To find the pressure at which ZrPbSeO2 (P4/mmm) has a minimum direct gap of 1.336 eV (within 0.010 eV), I ran a series of HSE06@PBE calculations with GPAW. The geometries used here come from an earlier relaxation with PBEsol. The choice is restricted to 0, 2.5, 5, 7.5 and 10 GPa, since those are the only settings at which runs can be made.

Starting at 5 GPa, the calculation yields 1.356 eV. The result lies above the target, and a second run at 2.5 GPa is needed to see which way the value moves. It comes out at 1.410 eV.

The last step went the wrong way, so the next run is on the other side, at 10 GPa, giving 1.249 eV. Since the target falls between the values at 5 GPa and 10 GPa, 7.5 GPa was chosen as the next point, which yields 1.302 eV. Both 5 GPa and 7.5 GPa were run, and the target of 1.336 eV sits between their results, but neither is close enough to count. Of the two, 5 GPa is closer at 1.356 eV. Drawing a straight line between the two results gives an estimate of about 5.9 GPa.

Putting the runs together in the order they were made gives the following table.

```
pressure (GPa)  minimum direct gap (eV)
5                                 1.356
2.5                               1.410
10                                1.249
7.5                               1.302
```